The task is to find, among 13 films with (001) faces, the one with a density of states near the Fermi level of 0.736 states/eV per atom within 0.070 states/eV per atom. Calculations with r2SCAN+SOC in the unnamed plane-wave code treat the candidates one by one.

Earlier calculations provide the mean nearest-neighbour distance of every candidate. The table shows these values.

```
candidate,crystal structure,film,mean nearest-neighbour distance (Å)
ZrN(001),rock salt,18.2 Å,2.2566
Pd(001),fcc,13.7 Å,2.7529
Y(001),–,"10 Å, Y at the surface",3.4739
AlAu2(001),–,"9 Å, Au at the surface",2.7129
ThB12(001),Fm-3m,7.6 Å,1.7628
HfTa2C3(001),I4/mmm,13.5 Å,2.1922
Pt(001),fcc,9.9 Å,2.7539
Nb(001),bcc,4.9 Å,2.7366
InTe(001),rock salt,12.6 Å,3.0406
Hf2TiCN2(001),I4/mmm,6.9 Å,2.1742
CaRu4Sn6(001),I-42m,9.8 Å,2.6692
AlAuHg(001),–,"9 Å, Hg at the surface",2.8063
LaY(001),–,"10 Å, La at the surface",3.5168
```

Earlier results for films with (001) faces show that those with a larger mean nearest-neighbour distance mostly have a higher density of states near the Fermi level. This guides the choice of candidates.

The search starts with HfTa2C3(001), whose density of states near the Fermi level comes out at 0.304 states/eV per atom.

Too low. A candidate with a larger mean nearest-neighbour distance follows, namely CaRu4Sn6(001) at 2.6692 Å, and yields 0.723 states/eV per atom.

This crystal is the one the search looks for, so the search stops here.